Calculations with SevenNet-0 in SevenNet were used to find which of 11 crystals that contain lanthanum has an elastic constant C13 of 109.27 GPa, within 3.00 GPa. We calculated one candidate at a time. For each candidate, the mean nearest-neighbour distance has been calculated previously. The values are collected below.

| candidate | structure | mean nearest-neighbour distance (Å) |
|---|---|---|
| LaCrPO | P4/nmm | 2.4262 |
| LiLaSb2 | P4/nmm | 3.0020 |
| LaTaSiGeO8 | I-4m2 | 1.8043 |
| LaMnCoSi2 | I-4m2 | 2.5013 |
| Li3LaSeC | P3m1 | 2.3737 |
| LaTaSn2O6 | R-3 | 2.1348 |
| LaNbGe3 | P6_3/mmc | 2.6988 |
| NaLaZr2O6 | P4/mmm | 2.2411 |
| La2AlBiO6 | P4/mmm | 2.1287 |
| LaTiSeO2 | P4/mmm | 2.2991 |
| LaSc2BiO6 | P-3m1 | 2.1511 |

Among crystals that contain lanthanum, a larger mean nearest-neighbour distance mostly goes with a lower elastic constant C13, according to earlier results. We use this to guide the search.

1. The first calculation, for LaMnCoSi2, gave 85.28 GPa.
2. The value was too low. The next candidate, NaLaZr2O6, has a smaller mean nearest-neighbour distance of 2.2411 Å, and it gave 106.74 GPa.

It is therefore the crystal that was looked for. The search required two runs.